At which biaxial strain in the (001) plane does the density of Ga2In2AsP3 (Pm) reach 4.819 g/cm³, within 0.008 g/cm³? Calculations with PBEsol in VASP answer this. No settings other than -0.75, 0, +0.75 and +1.5 % are available for runs.

The search starts at 0 %, with a result of 4.772 g/cm³.
The current value is too low. It is known that stretching a crystal usually lowers its density. The next setting is therefore -0.75 %, giving 4.824 g/cm³.
The result is within the tolerance, and the search stops.
An interpolation between runs gives about -0.678 % for exactly 4.819 g/cm³.